Screening crystals that contain cadmium for a target mean nearest-neighbour distance

We search 8 crystals that contain cadmium for one with a mean nearest-neighbour distance of 2.7232 Å (to within 0.0100 Å), calculating candidates one by one with revPBE in SIESTA. Each candidate's mean atomic mass is already available, as shown below.

```
candidate     structure  mean atomic mass (u)
Mg3Cd2Te3Se2         Cm                 83.85
Ga2CdSe4            I-4                 81.11
Cd6TeS5            P3m1                 80.20
Cd2Hg3Te3Se2         Cm                136.73
HgCdSe2           P-4m2                117.74
Cd3HgO4           Pm-3m                 75.23
CdHgSeS             R3m                106.01
ZnCd3O4           Pm-3m                 58.33
```

Earlier results for crystals that contain cadmium show that those with a higher mean atomic mass mostly have a larger mean nearest-neighbour distance, which guides our choice among them.

We start with Ga2CdSe4, which gives 2.5301 Å. The result is below the target. Next is CdHgSeS, with a higher mean atomic mass of 106.01 u, giving 2.6070 Å. The value is too low, and HgCdSe2, having a higher mean atomic mass of 117.74 u, is therefore examined. It gives 2.7300 Å. The search ends here, since this crystal is the one that matches 2.7232 Å.